Which strain along [0001] under uniaxial stress brings the minimum direct gap of AlGa2N3 (P3m1) to 2.17 eV? We accept results within 0.01 eV. Each run is done with VASP at the PBEsol level. Runs are only possible at 0, +0.8, +1.6 and +2.4 %.

The first run, at 0 %, gives 2.30 eV. Run one sat at the edge of the available settings. The value it gave was too high. So the search can only move one way from here. Next up is +0.8 %, which gives 2.24 eV. From a linear estimate, the target lies at about +1.73 %. We pick +1.6 %, the nearest available setting, and get 2.17 eV. This value is close enough to the target of 2.17 eV. The search took three runs.

The table below lists every run described above, in the order it was made.

\begin{tabular}{lr}
\hline
strain (\%) & minimum direct gap (eV) \\
\hline
0 & 2.30 \\
0.8 & 2.24 \\
1.6 & 2.17 \\
\hline
\end{tabular}